Which of 13 crystals that contain silicon has a band gap of 3.19 eV within 0.10 eV is determined by PBEsol calculations in GPAW, one candidate at a time. The crystal structures were relaxed beforehand with r2SCAN.

The candidates, with their known mean atomic mass:

```
candidate   structure  mean atomic mass (u)
PtSi        NiAs type                 111.6
Cd2SiSnP4         I-4                  61.9
Ti2VMoSi4        Pmmm                  44.4
Zr3Si5C8          P-4                  31.9
TiW3Si8          Immm                  68.7
SiS2            I-42d                  30.7
SiO2            I-42d                  20.0
Si7Ge            Amm2                  33.7
TiPtSiGe       Pmn2_1                  85.9
NbWMoSi6         Imm2                  60.1
Si3SnC2          P321                  37.8
SiGe3O8          C2/m                  31.2
Zr2TiPtSi4         Pm                  67.2
```

Among crystals that contain silicon, a higher mean atomic mass has mostly gone with a smaller band gap in earlier results. The search uses this as a guide.

The first candidate is TiPtSiGe, with a band gap of 0.00 eV. This is too low, so a crystal with a lower mean atomic mass is next: Si3SnC2, at 37.8 u. It gives 0.88 eV. Too low, so we move to a lower mean atomic mass: SiO2, with 20.0 u, gives 6.75 eV. Linear estimation from the last two results suggests a mean atomic mass near 30.8 u. Among the remaining crystals, SiS2 with 30.7 u is closest and gives 3.25 eV. This crystal satisfies the target within tolerance and is the one sought.